**Finding the thickness of a film with (10-10) faces that gives MgTe (wurtzite) a chosen band gap**

The aim is to find the thickness of a film with (10-10) faces at which MgTe (wurtzite) has a band gap of 2.84 eV, to within 0.03 eV. Each trial setting is calculated with WC using Quantum ESPRESSO. All calculations start from structures previously relaxed with PBE. Runs are available at 4, 8, 12 and 16 Å and at no other settings.

At 8 Å, the starting point, the calculation yields 2.43 eV.

The result is too low, but a single run says nothing about which way to go. A second run at 12 Å gives 2.35 eV.

The result went in the wrong direction, so we turn around to 4 Å, which gives 2.85 eV.

That is within the tolerance, and the search stops here, after three runs in total.

Each of the runs above appears in the table below, in the order it was made.

```
thickness (Å)  band gap (eV)
8                       2.43
12                      2.35
4                       2.85
```